The aim is a mean nearest-neighbour distance of 3.106 Å for LaYGeI2 (single layer), with a tolerance of 0.002 Å. The required biaxial strain in its plane is located by a series of r2SCAN calculations in VASP. The settings considered here are restricted to -1.5, -0.75, 0, +0.75 and +1.5 %.

Starting at 0 %, the calculation gives 3.087 Å. It is known that stretching a crystal usually moves its atoms apart. With the current value too low, the calculation was therefore repeated at +1.5 %, which yielded 3.106 Å. With this value, the target of 3.106 Å is met within the tolerance, so the search was ended after two runs.